# Finding the pressure that gives BaCaW2O8 (I-4) a chosen minimum direct gap

Our question: at what pressure does the minimum direct gap of BaCaW2O8 (I-4) reach 4.67 eV, within 0.01 eV? We answer it with SCAN calculations in VASP. The crystal structures were relaxed beforehand, with r2SCAN. We can only run the calculation at a fixed set of settings. These are 0, 5, 10 and 15 GPa.

First try: 0 GPa. This gives 4.76 eV.

The first run sat at the edge of the available settings. Its result was too high, so every remaining candidate lies on one side. We try 10 GPa and get 4.67 eV.

That meets the tolerance. No further runs are needed.